### Matching a wanted Young's modulus among crystals of three elements

Using PBE in SIESTA 5.4.2, we calculate the Young's modulus of 15 crystals of three elements one by one until one reaches 278.1 GPa within 7.0 GPa.

The volume per atom of each candidate is known from earlier calculations:

```
candidate  structure  volume per atom (Å³)
Sc3TlC         Pm-3m                  19.0
NaIn5S8        F-43m                  24.7
ZrAl2Cu       P4/nmm                  16.8
CuSnP2         I-42d                  22.0
Mg3Te2Se      P6_3mc                  32.1
LiAg3Cl4        C2/m                  21.1
AlIn2Sb3       I-4m2                  34.7
LiAl2Rh      Heusler                  13.9
InAgO2          R-3m                  15.6
GaAlP2         P-4m2                  21.2
SrCuO2        P4/mmm                  13.7
GaBi3Br3       Pm-3m                  33.7
SrMgS2          R-3m                  22.8
NaPbO2        P4/mmm                  14.6
Al2FeRh      Heusler                  12.8
```

For crystals of three elements, earlier results link a larger volume per atom mostly to a lower Young's modulus. The next candidate is chosen accordingly.

1. Starting with Sc3TlC, we obtain a Young's modulus of 194.4 GPa.
2. The value falls short, so we choose a smaller volume per atom. Al2FeRh, with 12.8 Å³, gives 279.4 GPa.

That matches the target of 278.1 GPa, so this crystal is the one sought. The search ends after two runs.